### Matching a target band gap within crystals that contain zinc

Question: which of 12 crystals that contain zinc reaches a band gap of 3.32 eV, within 0.10 eV? I compute candidates one by one using HSE06@PBE in GPAW 26.7.0. I used structures that had already been relaxed with r2SCAN. Each candidate's mean atomic mass is known in advance. The table gives it.

```json
[
  {"candidate": "MgZnO2", "structure": "Pmm2", "mean atomic mass (u)": 30.42},
  {"candidate": "ZnF2", "structure": "Pbcn", "mean atomic mass (u)": 34.46},
  {"candidate": "Zn4HgTe5", "structure": "I-4", "mean atomic mass (u)": 110.01},
  {"candidate": "HfZnAl2N4", "structure": "Pm", "mean atomic mass (u)": 44.23},
  {"candidate": "Mg3Zn2Pb3S8", "structure": "C2/m", "mean atomic mass (u)": 67.61},
  {"candidate": "Mg2Zn5CdO8", "structure": "Pm", "mean atomic mass (u)": 38.49},
  {"candidate": "ZnSiO3", "structure": "R-3c", "mean atomic mass (u)": 28.29},
  {"candidate": "Zn2CdWO6", "structure": "Imm2", "mean atomic mass (u)": 52.30},
  {"candidate": "HfZn2SnO6", "structure": "R3", "mean atomic mass (u)": 52.40},
  {"candidate": "Mg3ZnS4", "structure": "Cm", "mean atomic mass (u)": 33.32},
  {"candidate": "Zn4CdS5", "structure": "P3m1", "mean atomic mass (u)": 53.42},
  {"candidate": "ZnBeHgTe3", "structure": "Cm", "mean atomic mass (u)": 109.63}
]
```

For crystals that contain zinc, earlier results show mean atomic mass and band gap mostly moving in opposite directions: a higher mean atomic mass usually means a smaller band gap. I pick candidates accordingly. I start with Mg3Zn2Pb3S8, which gives 1.51 eV. Since the value falls short, I move to a lower mean atomic mass and choose MgZnO2 (30.42 u). The result is 3.34 eV. It matches the target of 3.32 eV, and I stop after two runs.